The aim is to find the share of Tl replaced by In at which the volume per atom of TlS (I4/mcm) comes to 27.221 Å³, within 0.070 Å³. Calculations with PET-OMat-S in UPET are used for this. The available settings are limited to 0, 25, 50, 75 and 100 %, and no runs can be made at other values.

The search begins at 75 %, with a result of 26.572 Å³. Since the result lies below the target and the direction is not yet known, a second run is made at 25 %, giving 27.234 Å³. This agrees with the target of 27.221 Å³ within the tolerance. The search stops. Interpolating between the runs gives about 26.0 % for a value of exactly 27.221 Å³.